## Search over biaxial strain in the (001) plane for a target density in ZnCu2GeSe4 (I-42m)

The following runs, performed with PBEsol in VASP, seek the biaxial strain in the (001) plane that brings the density of ZnCu2GeSe4 (I-42m) to 5.563 g/cm³, with a tolerance of 0.007 g/cm³. Calculations are available only at the following settings: 0, +1, +2 and +3 %.

Starting at 0 %, the value obtained is 5.620 g/cm³.

So far the result is too high. It is known that stretching a crystal usually lowers its density. The search therefore moves to +2 %, which yields 5.543 g/cm³.

Between 0 % and +2 % the value passes through the target, so a run at +1 % is made in that interval. It returns 5.579 g/cm³.

Although the target of 5.563 g/cm³ lies between the results for +1 % and +2 %, two adjacent settings, neither result is within the tolerance, and no further setting remains. Of the two, +1 % is closer, with 5.579 g/cm³. A linear estimate places the target at about +1.4 %.